## Worked example: the biaxial strain in the (11-20) plane at which GaInO3 (R3c) reaches a given strain normal to the plane

Worked exercise: using PW91 in SIESTA, determine the biaxial strain in the (11-20) plane for which the strain normal to the plane of GaInO3 (R3c) equals -2.39 % to within 0.20 %. Only the settings -3, -1.5, +1.5 and +3 % can be computed. Intermediate values are not available.

The first run, at -3 %, gives 2.33 %. As the current value is too high and a crystal that is stretched in a plane usually gets thinner across it, the search moves to -1.5 %. This gives 1.16 %. A linear estimate from the last two runs puts the target at roughly +3.1 %. The nearest setting we can use is +3 %, and there the result is -2.27 %. We are within the tolerance, so the search is complete.

Collecting the runs together in the order in which they were made gives the following table.

| strain (%) | normal strain (%) |
|---|---|
| -3 | 2.33 |
| -1.5 | 1.16 |
| 3 | -2.27 |